The aim is to find the biaxial strain in the plane normal to [111] that brings the volume per atom of AlN (zinc blende) to 10.97 Å³, to within 0.03 Å³. Calculations use PBE in the unnamed plane-wave code. The available settings are -2.5, -2.08, -1.67, -1.25, -0.83, -0.42, 0, +0.42, +1.25, +1.67 and +2.08 %, and runs are limited to these.

We start at 0 % and obtain 10.67 Å³. The value so far is too low. Since stretching a crystal usually gives it more volume, the next run uses +2.08 %, which gives 11.04 Å³. Linearly, the last two runs point to about +1.69 %. Running at +1.67 %, the nearest available, yields 10.97 Å³. Since this falls within the tolerance, no further run is needed.